Finding the biaxial strain in the (0001) plane that gives Cs2O (R-3m) the desired maximum zone-centre phonon frequency without LO shift

The aim here is to find the biaxial strain in the (0001) plane at which the maximum zone-centre phonon frequency without LO shift of Cs2O (R-3m) reaches 291.01 cm⁻¹ within 1.00 cm⁻¹, using PBE calculations in VASP. Runs are available at -3, -2, -1 and 0 % and at no other settings, which means the setting in question can only be one of these.

At 0 %, the first value obtained is 272.02 cm⁻¹.

The first run sat at one end of the available settings, and its value came out too low. That left settings on one side only, so the search moved to −1 %, which gave 279.41 cm⁻¹.

A straight line through the last two runs reaches the target at about −2.6 %, so the nearest available setting, −3 %, is taken next and gives 294.16 cm⁻¹.

Because the target lies between the values found at −3 % and −1 %, the next setting is −2 %, where the result is 286.86 cm⁻¹.

The settings −3 % and −2 % sit next to each other and their results enclose 291.01 cm⁻¹, but both fall outside the tolerance. Of the two, −3 % comes closest, at 294.16 cm⁻¹. A straight line drawn between the results meets the target at roughly −2.6 %.